### The biaxial strain in the (001) plane at which Pt7Ir (Cmmm) reaches a chosen volume per atom

This section determines the biaxial strain in the (001) plane for which Pt7Ir (Cmmm) attains a volume per atom of 14.86 Å³, to within 0.01 Å³, using PBEsol calculations in the unnamed plane-wave code. Runs can be carried out only at -1.5, -1, -0.5 and 0 %, so the answer has to be found among these settings.

At 0 %, the first run gives a value of 14.91 Å³.

So far the value is too high. Since stretching a crystal usually gives it more volume, the next setting should lie on the side that corrects this, and -1 % was chosen. It gave 14.80 Å³.

The last two runs define a straight line that crosses the target at about -0.45 %. Of the available settings, -0.5 % is closest, and it yields 14.86 Å³.

The value now agrees with the target of 14.86 Å³ within the tolerance, and the search is complete after three runs.